The search here runs through 12 crystals of three elements, looking for an elastic constant C11 of 604.4 GPa within 20.0 GPa. Each candidate is calculated in turn with PET-MAD-S 1.6, using UPET.

Each candidate's mean nearest-neighbour distance has been calculated before, and the values are listed below.

```
candidate	mean nearest-neighbour distance (Å)
TaNbC (P31m)	2.1797
CsAsTe2 (P4/mbm)	3.0487
Al4Cu3Pt (P4/mmm)	2.5901
YSc2N3 (I4/mmm)	2.2107
Si4Ge7Sn3 (R3m)	2.4699
ReMoO6 (P4/mmm)	1.8686
Sc2PBr3 (P4/mmm)	2.6616
Si7SnC8 (R3m)	1.8923
ScZn3B (Pm-3m)	2.2578
ZnSiSb2 (I-42d)	2.6037
K5Sr2Sb3 (I4/mmm)	3.5473
ZnHg4S5 (I-4m2)	2.5029
```

Guided by earlier results for crystals of three elements, the search relies on the finding that those with a larger mean nearest-neighbour distance mostly show a lower elastic constant C11.

To begin, Si7SnC8 is calculated. Its elastic constant C11 is 432.4 GPa. To bring the value up, a crystal with a smaller mean nearest-neighbour distance is chosen: ReMoO6, at 1.8686 Å. It gives 595.0 GPa. This crystal fits, and the search ends here.